# Screening crystals that contain nitrogen for a target band gap

The aim of this numerical experiment is to find, among 10 crystals that contain nitrogen, one whose band gap is 1.85 eV within 0.09 eV. The band gap is calculated with HSEsol in VASP 6.6.1, one candidate at a time. The crystal structures were taken from an earlier relaxation with PBEsol.

For every candidate the mean atomic mass is known in advance, and it is given in the table below.

\begin{tabular}{lr}
\hline
candidate & mean atomic mass (u) \\
\hline
YScN2 (P3m1) & 40 \\
GaIn3N4 (Cm) & 59 \\
ScAl2In3N6 (Cm) & 44 \\
ScAlN2 (Pm) & 25 \\
Sn3N4 (P6\_3/m) & 59 \\
EuSnN2 (P3m1) & 75 \\
Sc5InN6 (P2/m) & 35 \\
Mg4ZrN4 (P-43m) & 27 \\
ScN (NiAs type) & 29 \\
Al3Ga2In3P3N5 (Cm) & 45 \\
\hline
\end{tabular}

Among crystals that contain nitrogen, a higher mean atomic mass has in earlier results mostly gone together with a smaller band gap. The search uses this to decide which candidate to try. The search starts with EuSnN2, whose band gap is calculated to be 0.00 eV. The result is below the target, so we continue with Al3Ga2In3P3N5, a candidate with a lower mean atomic mass (45 u), and obtain 0.00 eV. Because the last result is too low, we move to ScAlN2, whose mean atomic mass of 25 u is lower. The calculation yields 1.80 eV. This lies within the tolerance around the target of 1.85 eV, so this crystal is the one sought, found after three runs.